This search seeks the biaxial strain in the (0001) plane for which the mean nearest-neighbour distance of ZrSn3Se8 (P-3m1) equals 2.7808 Å within 0.0020 Å. All runs are rVV10 calculations in the unnamed plane-wave code. Only the settings -1.5, -0.75, 0, +0.75 and +1.5 % are available for calculation.

At 0 %, the first run yields 2.7658 Å.

The last result was too low. The relevant physical fact is that stretching a crystal usually moves its atoms apart. Accordingly, +1.5 % was chosen next. This run gave 2.7818 Å. This result matches the target of 2.7808 Å within the tolerance. The search ends here, after two runs.